The question considered here is at which biaxial strain in the (10-10) plane the mean nearest-neighbour distance of NaNbS2 (P6_3/mmc) reaches 2.5299 Å, to within 0.0030 Å. It is answered by calculations with PBEsol in SIESTA. The available settings are restricted to -3, -1.5, 0, +1.5 and +3 %, and no intermediate values can be computed.

Starting at 0 %, one obtains 2.5696 Å. The next run uses -3 % and gives 2.5309 Å. This setting was chosen because the value so far was too high, and stretching a crystal usually moves its atoms apart. This result agrees with the target of 2.5299 Å within the tolerance, and the search ends after two runs.